**Which thickness of a film with (11-20) faces brings the work function of NbWCN (P3m1) to a set value?**

We look for the thickness of a film with (11-20) faces that brings the work function of NbWCN (P3m1) to 4.342 eV, with a tolerance of 0.007 eV. Each run uses PBE in VASP 6.6.1. For this task, you pick your runs from 4.4, 5.9, 7.4 and 8.8 Å and from nothing else.

You start at 4.4 Å and obtain 4.123 eV. Since the first run sits at an end of the available range and falls short of the target, the search continues on the one side that is left. The next run uses 7.4 Å and gives 4.324 eV. The direction is right and the step too small. A run at 8.8 Å, further on, gives 4.342 eV. This lies within the tolerance, so the search stops.